The biaxial strain in the (110) plane is sought at which the density of AlP (zinc blende) comes to 2.388 g/cm³, to within 0.006 g/cm³. Runs use PBE with VASP. The entries for this crystal cover -3, -2, -1 and 0 % and no other settings.

The first run, at 0 %, gives 2.307 g/cm³. The current result is too low, and stretching a crystal usually lowers its density. The search therefore moves to -2 %. This gives 2.370 g/cm³. A linear estimate through the last two points gives about -2.6 %, so the next run is at -3 %. It yields 2.402 g/cm³. Neither -3 % nor -2 %, two neighbouring settings, gives a result within the tolerance, although the target of 2.388 g/cm³ lies between them. Setting -3 % is closer, with 2.402 g/cm³. The target would be reached at about -2.6 % on a straight line between the two.